You vary the share of S replaced by Se for BaS2 (C2/c) until its lattice parameter b comes to 4.833 Å within 0.008 Å. The calculations run in UPET with PET-MAD-S 1.6. For this task, you pick your runs from 0, 25, 50, 75 and 100 % and from nothing else.

The search begins at 75 %, which gives 4.920 Å. This lies too high. To learn which way the value moves, a second run at 100 % follows, giving 4.964 Å.

A straight line through the two latest points meets the target at roughly 26 %. At 25 %, the nearest setting, the result is 4.838 Å. That meets the target within the tolerance. The search ends here, after three runs.